Step by step: matching a target density among crystals that contain phosphorus

The task is to pick, from 12 crystals that contain phosphorus, a crystal whose density is 4.59 g/cm³, give or take 0.20 g/cm³. Each candidate is calculated in turn with PBE, using VASP 6.6.1. To guide the search, we can use the mean atomic mass, which is known for all candidates. Here it is:

| candidate | mean atomic mass (u) |
|---|---|
| Al2SbP (P-4m2) | 51.67 |
| ZrPtP2 (P4/nmm) | 87.06 |
| BaCaYPO6 (F-43m) | 39.33 |
| ScAl2P3 (P-6m2) | 31.97 |
| ZrCuP (P-62m) | 61.91 |
| NbP (NiAs type) | 61.94 |
| BeCuP (P4/nmm) | 34.51 |
| Ca3VPO7 (I4mm) | 26.18 |
| TaNb2AsP2 (Cm) | 83.94 |
| Ga2SbP (R-3m) | 73.05 |
| Lu2BeP2S (P-6m2) | 75.49 |
| NbP (rock salt) | 61.94 |

Let us use what is already known about crystals that contain phosphorus. For these crystals, earlier results show that a higher mean atomic mass mostly comes with a higher density, and this helps us decide which candidate to try.

We start with ZrPtP2, whose density comes out as 8.89 g/cm³. To bring the value down, a crystal with a lower mean atomic mass is needed. BaCaYPO6, with a mean atomic mass of 39.33 u, gives 5.20 g/cm³. A linear estimate from the last two results suggests a mean atomic mass of about 31.44 u. Among the crystals still left, ScAl2P3 is nearest, at 31.97 u. Its result is 3.10 g/cm³. The last two results define a straight line, and that line meets the target at a mean atomic mass of about 37.19 u. Of the remaining candidates, BeCuP, with 34.51 u, is the best match. It gives 4.71 g/cm³. This lies close enough to 4.59 g/cm³, so the search ends with this crystal after four runs.